The aim is a Poisson's ratio of 0.3303 for SnO2 (rutile), within 0.0010, and the biaxial strain in the (001) plane needed for it is determined by calculation (PBEsol, Quantum ESPRESSO 7.5). The runs are limited to -3, -2, -1 and 0 %, and no other settings can be calculated.

A first run was made at 0 %, giving 0.3009. As the value from the first run, made at the edge of the available settings, was too low, only settings on one side are left to be considered. The run with -2 % gives 0.3211. A linear estimate from the last two runs places the target near -2.9 %. The closest available setting is -3 %, where 0.3308 was obtained. As the target is reached within the tolerance, the search is stopped. Three runs were made in all.